This search looked for a crystal among 8 crystals that contain titanium whose mean nearest-neighbour distance was 1.8586 Å to within 0.0200 Å. Each candidate was calculated separately with PBE+rVV10L in VASP 6.6.1. Each candidate is listed below with its mean atomic mass, which was known before the search.

```
candidate         mean atomic mass (u)
TiSi (Pnma)                         38
TiCoNiRu (F-43m)                    67
Ti2AlCu (P3m1)                      47
Ti2N2O (Cmc2_1)                     28
TiN (rock salt)                     31
Ti2AlRu (P3m1)                      56
ZrTiSe4 (Imma)                      76
Li4TiS4 (I-42m)                     23
```

For crystals that contain titanium, earlier results indicated that mean nearest-neighbour distance mostly rose with mean atomic mass, with a higher mean atomic mass giving a larger mean nearest-neighbour distance. Candidates were chosen accordingly.

Starting with TiSi, the result was 2.4819 Å. Since the last result exceeded the target, Ti2N2O was tried next, as its mean atomic mass of 28 u was lower. It gave 1.8555 Å. Its result lay close enough to the target of 1.8586 Å, so this was the crystal that was looked for.